Candidates are drawn from 11 crystals that contain carbon, and for each in turn the density of states near the Fermi level is calculated with LDA in CP2K. The aim is a value of 0.717 states/eV per atom, within 0.020 states/eV per atom.

Earlier calculations give the volume per atom of every candidate, as set out in the following table.

| candidate | structure | volume per atom (Å³) |
|---|---|---|
| InC | rock salt | 13.3 |
| MgNi3C | Pm-3m | 10.4 |
| ScB2C2 | P4/mbm | 8.6 |
| Sn2C3 | R3m | 13.6 |
| Ti2CN | R-3m | 9.4 |
| GeSn2C | R3m | 20.8 |
| Si4GeC | Imm2 | 16.5 |
| CO2 | fluorite | 7.0 |
| ZrC | rock salt | 12.4 |
| Si4SnC | Imm2 | 17.7 |
| V2SnC | P6_3/mmc | 12.8 |

The choice is guided by earlier results for crystals that contain carbon, in which a larger volume per atom is mostly accompanied by a lower density of states near the Fermi level.

For MgNi3C, the first candidate, the density of states near the Fermi level comes out at 0.853 states/eV per atom. The value lies above the target, so V2SnC, whose volume per atom of 12.8 Å³ is larger, is calculated next, giving 0.710 states/eV per atom. With the target of 0.717 states/eV per atom met within the tolerance, the search ends here, after two runs, with this crystal.